The question was at which biaxial strain in the (10-10) plane the minimum direct gap of Mg3ZnO4 (R-3m) reached 3.442 eV, within 0.009 eV. It was answered with PBEsol calculations in Quantum ESPRESSO 7.5. Runs were available for -2.25, -1.5, -0.75 and 0 %, and only for these.

The run at 0 % came first and yielded 3.313 eV. Next came -0.75 %, which gave 3.380 eV. It was chosen because the first run, made at an extreme setting, had given a value that was too low, leaving settings on one side only. A straight line through the last two runs reached the target at about -1.44 %. The nearest available setting was -1.5 %, which gave 3.437 eV. This lay close enough to 3.442 eV, and the search was ended after three runs.